## Finding a crystal with a chosen band gap among films that contain gallium

Here we search 9 films that contain gallium for a band gap of 0.83 eV within 0.06 eV. We run r2SCAN calculations in the unnamed plane-wave code, one candidate after the other.

Before starting, it helps to look at what is already known. The mean nearest-neighbour distance of each candidate has been calculated before and is given below.

```json
[
  {"candidate": "Y2ScGaN4(010)", "crystal structure": "Cm", "film": "6.5 Å", "mean nearest-neighbour distance (Å)": 2.01},
  {"candidate": "Ga5Bi3P2(110)", "crystal structure": "–", "film": "11 Å, P at the surface", "mean nearest-neighbour distance (Å)": 2.54},
  {"candidate": "GaFe3(311)", "crystal structure": "Cu3Au type", "film": "6.5 Å", "mean nearest-neighbour distance (Å)": 2.48},
  {"candidate": "Li2Ga4PtRh(10-10)", "crystal structure": "R-3m", "film": "6.3 Å", "mean nearest-neighbour distance (Å)": 2.56},
  {"candidate": "NbGaO4(100)", "crystal structure": "I-4m2", "film": "7.6 Å", "mean nearest-neighbour distance (Å)": 1.88},
  {"candidate": "AlGaAsN(11-20)", "crystal structure": "P3m1", "film": "10.6 Å", "mean nearest-neighbour distance (Å)": 2.02},
  {"candidate": "GaInN2(11-20)", "crystal structure": "R-3m", "film": "7.8 Å", "mean nearest-neighbour distance (Å)": 2.09},
  {"candidate": "GaIn2P3(11-20)", "crystal structure": "P3m1", "film": "10.1 Å", "mean nearest-neighbour distance (Å)": 2.44},
  {"candidate": "GaInP2(11-20)", "crystal structure": "R-3m", "film": "5.6 Å", "mean nearest-neighbour distance (Å)": 2.54}
]
```

We can use what is known about films that contain gallium. In earlier results, those with a larger mean nearest-neighbour distance mostly had a smaller band gap, and we choose the next candidate accordingly.

Our first calculation is for Y2ScGaN4(010), with a result of 1.49 eV. That is too high, so we turn to a crystal with a larger mean nearest-neighbour distance: GaInN2(11-20), with 2.09 Å. It gives 0.00 eV. Drawing a straight line through the two latest results, we expect the target at a mean nearest-neighbour distance of about 2.05 Å. We take AlGaAsN(11-20), at 2.02 Å, and obtain 0.64 eV. After three runs, the search ends without a match. The results so far, together with the rule that guided the search, place the wanted crystal at a mean nearest-neighbour distance between 2.01 Å and 2.02 Å, but none of the untried candidates falls in that range. The closest result was that of AlGaAsN(11-20), at 0.64 eV.